# Searching over the biaxial strain in the (010) plane for a target strain normal to the plane in PbF2 (Pnma)

Using the unnamed code with PBEsol, we search for the biaxial strain in the (010) plane at which the strain normal to the plane of PbF2 (Pnma) equals −0.42 % within 0.08 %. The runs are restricted to -1, -0.5, +0.5 and +1 %, and no other settings can be used.

We start at +1 %, which gives −0.79 %. At this stage the value is too low. We know that a crystal that is stretched in a plane usually gets thinner across it, so we move to +0.5 % and obtain −0.40 %. This result is close enough to the target, so no further runs are needed. Interpolated between the runs, the value of exactly −0.42 % lies at about +0.526 %.